Among 10 crystals that contain aluminium, we want one whose elastic constant C44 comes to 101 GPa, within 5 GPa. Calculations run one candidate at a time with PET-OMAD-S+D3(BJ) in UPET 0.3.1.

We already have the formation energy for all candidates from earlier calculations. Here they are:

| candidate | structure | formation energy (eV/atom) |
|---|---|---|
| YScAl2N4 | R-3m | -1.65 |
| YAl2GaN4 | P-42m | -1.19 |
| Al5As2P3 | R3m | -0.44 |
| LiAlSi2N4 | I-4 | -1.40 |
| AlP | wurtzite | -0.51 |
| Y2Al2In3N7 | R3m | -0.83 |
| AlBAsN | P-6m2 | -0.14 |
| Al2AsP | R3m | -0.43 |
| Al2SbAs | P3m1 | -0.16 |
| AlGa3B4P4N4 | P-6m2 | -0.17 |

Among crystals that contain aluminium, a higher formation energy has mostly gone with a lower elastic constant C44 in earlier results. We use that to guide the choice.

We start with YScAl2N4, which gives an elastic constant C44 of 132 GPa.

Being too high, this points towards a higher formation energy. The candidate LiAlSi2N4, with a formation energy of -1.40 eV/atom, gives 178 GPa.

With LiAlSi2N4, the result went the wrong way despite the rule of thumb. The formation energy is not the whole story, but we continue. Being too high, this points towards a higher formation energy. The candidate AlP, with a formation energy of -0.51 eV/atom, gives 33 GPa.

Following a straight line through the two latest results, we aim for a formation energy of about -0.93 eV/atom. That points to Y2Al2In3N7 (-0.83 eV/atom), which gives 98 GPa.

With that, the crystal we were after is found, after four runs.